Here the candidates are 10 crystals of space group P4/mmm, and the target is a Debye temperature of 517.13 K within 10.00 K. We compute it with MACE-MPA-0 in MACE for one crystal at a time.

The volume per atom of every candidate is already known from previous calculations. The values are collected here:

| candidate | volume per atom (Å³) |
|---|---|
| HfTaC2 | 11.79 |
| CuPdIr4 | 16.91 |
| Fe3Co2Ni | 11.71 |
| Ba2ZrGeO6 | 14.08 |
| KLaHf2O6 | 14.02 |
| HfSiCN | 10.90 |
| FeSn2 | 20.48 |
| BaCaRu2O6 | 12.77 |
| HfTiC2 | 11.57 |
| La3TiAl2O9 | 11.52 |

Previous results for crystals of space group P4/mmm indicate that the Debye temperature is mostly lower when the volume per atom is larger. That helps us choose among the candidates.

For HfTiC2, the first crystal we calculate, the Debye temperature is 669.36 K. The value exceeds the target. Next is Ba2ZrGeO6, with a larger volume per atom, namely 14.08 Å³. The calculation gives 519.96 K. The search ends here, since this is the crystal we wanted.